# How the lattice parameter c of Al2Ga3Sb2As3 (I-4m2) responds to pressure

At which pressure does Al2Ga3Sb2As3 (I-4m2) have a lattice parameter c of 28.996 Å, to within 0.040 Å? We address this with PBEsol calculations in SIESTA 5.4.2. The set of possible settings was limited to 0, 1.5, 3 and 6 GPa.

The starting point is 0 GPa. It gives 29.416 Å.

The value obtained so far is too high. Since pressure usually shortens the lattice parameters, the search moves to 3 GPa. This run gives 28.983 Å.

The result falls within the tolerance. In total, the search took two runs.

The exact target of 28.996 Å would lie at roughly 2.91 GPa, by interpolation between the runs.